**Selecting one of the crystals that contain tin by effective electron mass**

This section records a search among 10 crystals that contain tin for one with an effective electron mass of 0.285 mₑ, within 0.010 mₑ. Each candidate was calculated in turn with GLLB-SC in GPAW. The structures used here were relaxed beforehand with r2SCAN.

I start from the minimum direct gaps obtained in earlier calculations, which the table below gives for each candidate.

| candidate | structure | minimum direct gap (eV) |
|---|---|---|
| SnC | zinc blende | 1.1 |
| SiSn3O8 | C2/m | 3.5 |
| MgCdSnS3 | P3m1 | 1.9 |
| Sn4Se3S5 | R3m | 1.5 |
| SnO2 | P4_2/nmc | 3.1 |
| Ge3SnO8 | C2/m | 3.2 |
| SnSiO4 | I-4 | 6.7 |
| GeSn2Te2Se | P3m1 | 0.7 |
| Sn3N4 | Fd-3m | 1.4 |
| Sr2SnO4 | I4/mmm | 5.8 |

Among crystals that contain tin, earlier results show that those with a larger minimum direct gap mostly have a larger effective electron mass. I used this to guide the choice. The first candidate is SnC, and its effective electron mass comes out as 0.077 mₑ. Since the result is too low, the next candidate has a larger minimum direct gap. I chose SiSn3O8 (3.5 eV), which gives 0.288 mₑ. This crystal is the one I was looking for.